At which pressure does the mean nearest-neighbour distance of K2Te (antifluorite) reach 3.319 Å, within 0.010 Å? Calculations with revTPSS in VASP 6.6.1 answer this. The search is limited to the settings 0, 1.5, 3 and 4.5 GPa, since runs are possible there and nowhere else.

The first setting is 0 GPa, and it gives 3.569 Å.
The current result is too high, and pressure usually brings the atoms closer together. The search therefore continues with 1.5 GPa, which gives 3.460 Å.
Drawing a straight line through the last two results puts the target near 3.4 GPa. The next run is at 3 GPa, the nearest setting available, and gives 3.382 Å.
A straight line through the last two runs reaches the target at about 4.2 GPa. The nearest available setting is 4.5 GPa, which gives 3.322 Å.
This is within the tolerance, and the search ends after four runs.

The runs above are gathered in one table, in the order of calculation.

```json
[
  {"pressure (GPa)": 0, "mean nearest-neighbour distance (Å)": 3.569},
  {"pressure (GPa)": 1.5, "mean nearest-neighbour distance (Å)": 3.460},
  {"pressure (GPa)": 3, "mean nearest-neighbour distance (Å)": 3.382},
  {"pressure (GPa)": 4.5, "mean nearest-neighbour distance (Å)": 3.322}
]
```